Screening crystals that contain germanium for a given formation energy

Which of 8 crystals that contain germanium has a formation energy of 0.1803 eV/atom, within 0.0400 eV/atom? We calculate the formation energy for one candidate at a time with MACE-MPA-0 in MACE. The table below summarizes what earlier calculations give for the volume per atom of each candidate.

\begin{tabular}{lrr}
\hline
candidate & structure & volume per atom (Å³) \\
\hline
ZrGeC2 & R3m & 14.4 \\
Pt5Si3Ge2 & C2/m & 16.5 \\
Si2Ge3Pb & Cm & 24.6 \\
Ge3SnS4 & Pmmm & 21.5 \\
Ta3SiGe5 & C2 & 15.9 \\
VGe2Sn & Pmm2 & 23.3 \\
BeGeN2 & I-42d & 9.5 \\
Lu2SiGeO7 & Cm & 13.2 \\
\hline
\end{tabular}

Among crystals that contain germanium, earlier results indicate that the volume per atom and the formation energy tend to rise together. This is used to guide the choice.

1. Our first calculation, for Lu2SiGeO7, yields −3.1343 eV/atom.
2. The value falls short, so we move to Si2Ge3Pb, with a larger volume per atom of 24.6 Å³, and obtain 0.1706 eV/atom.

This is the crystal we were looking for, so the search stops here.